Ba2SnO4 (I4/mmm): solving for the biaxial strain in the (001) plane at a given density

Question: at which biaxial strain in the (001) plane does the density of Ba2SnO4 (I4/mmm) reach 6.69 g/cm³, within 0.01 g/cm³? We answer it with calculations using CHGNet 0.3.0+D3(BJ) in the chgnet package. The available settings are -3.6, -2.4, -1.2 and 0 %. There are no runs at any other setting.

The first run is at 0 % and gives 6.50 g/cm³. We know that stretching a crystal usually lowers its density. With the current value too low, that points to −2.4 %, and the run there gives 6.68 g/cm³. That is close enough to 6.69 g/cm³, within the tolerance, so the search ends after two runs.